To find which of 9 films that contain zinc has a surface energy of 1.417 J/m² within 0.040 J/m², calculations with r2SCAN+D3(BJ)-ATM in the unnamed plane-wave code were carried out candidate by candidate.

The candidates are listed below together with their mean nearest-neighbour distance, as determined in earlier calculations.

| candidate | crystal structure | film | mean nearest-neighbour distance (Å) |
|---|---|---|---|
| Mg3Zn2O5(110) | I4/mmm | 6.4 Å | 2.0939 |
| BaZnF4(010) | Cmc2_1 | 21.8 Å | 2.0976 |
| ZnHg2TeS2(100) | Imm2 | 8.6 Å | 2.4047 |
| ZnAlNO(100) | Pca2_1 | 5.5 Å | 1.7811 |
| Sr2ZnAsP(110) | Cmc2_1 | 8.2 Å | 2.5830 |
| Mg2ZnCd2S5(100) | Imm2 | 6.0 Å | 2.3904 |
| MgZn2O3(11-20) | P3m1 | 6.5 Å | 1.8964 |
| ZnAlPS(11-20) | R3m | 13.4 Å | 2.2957 |
| TiZnO3(10-11) | R-3 | 16.7 Å | 1.8751 |

The selection was guided by earlier results for films that contain zinc, in which a larger mean nearest-neighbour distance is mostly accompanied by a lower surface energy.

First, ZnAlPS(11-20) was calculated, yielding a surface energy of 0.914 J/m².

As the value fell short of the target, Mg3Zn2O5(110), whose mean nearest-neighbour distance is smaller at 2.0939 Å, was calculated next and gave 1.155 J/m².

By a linear estimate from the two latest results, the target corresponds to a mean nearest-neighbour distance of about 1.8745 Å. The closest remaining candidate, TiZnO3(10-11) at 1.8751 Å, yielded 1.456 J/m².

This crystal is thus the one that was looked for, and no further candidates were calculated.